Calculations with PBEsol in Quantum ESPRESSO were used to find the pressure at which GaAl3N4 (P-43m) attains a lattice parameter a of 4.306 Å, within 0.010 Å. No settings other than 0, 5, 10 and 20 GPa can be used in the calculations.

At 10 GPa, the first calculation yielded 4.342 Å. The result up to this point was too high. This, together with the fact that pressure usually shortens the lattice parameters, led to 20 GPa being calculated next, and 4.286 Å was obtained. No setting was found to meet the target. Results for 10 GPa and 20 GPa, which are adjacent among the available settings, enclose 4.306 Å, yet both lie outside the tolerance. Linear interpolation places the target near 16.4 GPa. The closest result, 4.286 Å, was obtained for 20 GPa.